Goal: a minimum direct gap of 1.24 eV for ZnCd2SeS2 (P3m1), within 0.01 eV, by choosing the pressure. Method: G0W0@LDA, run in ABINIT 10.8.3. The crystal structures were relaxed beforehand with PBEsol. Runs are available only at 0, 1.5, 3, 4.5 and 6 GPa.

The first run, at 1.5 GPa, gives 1.16 eV. We are below the target. To learn the direction, a second run is needed. At 4.5 GPa it gives 1.21 eV.

The last two runs define a straight line. That line hits the target at roughly 6.3 GPa. The run at 6 GPa, the nearest setting, gives 1.23 eV. The target was 1.24 eV. This result lies within the tolerance, so we stop after three runs.